We calculate the formation energy of 8 crystals that contain bismuth one by one with PBE+D3(BJ) in VASP until one reaches -1.29 eV/atom within 0.06 eV/atom.

Previous calculations already determine the mean nearest-neighbour distance for every candidate, which the table summarises.

```
candidate                  mean nearest-neighbour distance (Å)
TaBiTe4 (P2/m)                                           2.843
Bi7AsTe4 (P3m1)                                          3.071
ScBi2SbTe4Se2 (Pm)                                       2.894
BiClO (Pnma)                                             2.445
AlBiO3 (cubic perovskite)                                2.039
Mg10GeBi (C2)                                            3.034
GaBiO3 (R3c)                                             2.028
Bi4Te4SeS (C2/m)                                         3.031
```

The choice follows a trend from earlier results for crystals that contain bismuth: where the mean nearest-neighbour distance is larger, the formation energy is mostly higher as well. We begin with AlBiO3, which gives -2.14 eV/atom. We continue with BiClO, whose mean nearest-neighbour distance is larger at 2.445 Å, because the last result is too low. This yields -1.31 eV/atom. This crystal meets the target of -1.29 eV/atom, and the search stops.